This protocol describes a search through 8 crystals of the CsCl type that contain ruthenium for a Fermi velocity of 7.2 ×10⁵ m/s, within 0.1 ×10⁵ m/s. The candidates are calculated one by one with Elk at the PBEsol level. The calculations used structures that had first been relaxed with r2SCAN. Before the search, the mean atomic mass of each candidate is available. The values are these:

| candidate | mean atomic mass (u) |
|---|---|
| AlRu | 64.0 |
| NbRu | 97.0 |
| TaRu | 141.0 |
| TiRu | 74.5 |
| PtRu | 148.1 |
| ZrRu | 96.1 |
| ScRu | 73.0 |
| AgRu | 104.5 |

Previous results for crystals of the CsCl type that contain ruthenium suggest a rule we can use here: a higher mean atomic mass mostly comes with a lower Fermi velocity. We pick candidates accordingly. For PtRu, the first candidate, the Fermi velocity is 3.9 ×10⁵ m/s. That is too low, so a crystal with a lower mean atomic mass is next: TiRu, with a mean atomic mass of 74.5 u. It gives 7.2 ×10⁵ m/s. This value matches the target of 7.2 ×10⁵ m/s, so the crystal is the one sought, and we stop here.